Among 9 films with (100) faces that contain tin, a crystal with an electron affinity of 3.51 eV within 0.10 eV is sought. The candidates are calculated one after another with PBEsol in GPAW. The following table lists the candidates together with their band gap, taken from earlier calculations.

| candidate | crystal structure | film | band gap (eV) |
|---|---|---|---|
| Mg2SiSnN4(100) | I-4 | 11.8 Å | 0.19 |
| MgGe3SnO8(100) | – | 10 Å, Sn at the surface | 3.35 |
| Na2CdSnTe4(100) | I-42m | 4.1 Å | 1.33 |
| Si2Ge3Sn(100) | I-4m2 | 6.1 Å, H-capped | 0.99 |
| SnSiO4(100) | Pmn2_1 | 7.4 Å | 0.59 |
| VSnO4(100) | Cmmm | 13.0 Å | 0.23 |
| Sn2SeS(100) | Pmn2_1 | 6.2 Å | 0.62 |
| SnPbOF2(100) | Pmmn | 15.9 Å | 2.34 |
| Si5Sn(100) | I-4m2 | 7.9 Å, H-capped | 0.76 |

In earlier results for films with (100) faces that contain tin, crystals with a larger band gap were mostly found to have a smaller electron affinity, and this was taken into account in choosing the next candidate.

The search is begun with Mg2SiSnN4(100), giving 5.08 eV. The result lies above the target. Accordingly, Na2CdSnTe4(100), whose band gap of 1.33 eV is larger, is calculated next and gives 4.17 eV. A linear estimate from the two most recent results suggests a band gap of roughly 2.16 eV. The closest candidate left is SnPbOF2(100), at 2.34 eV, which yields 3.57 eV. The target of 3.51 eV is reached within the tolerance, and the search was completed after three runs with this crystal.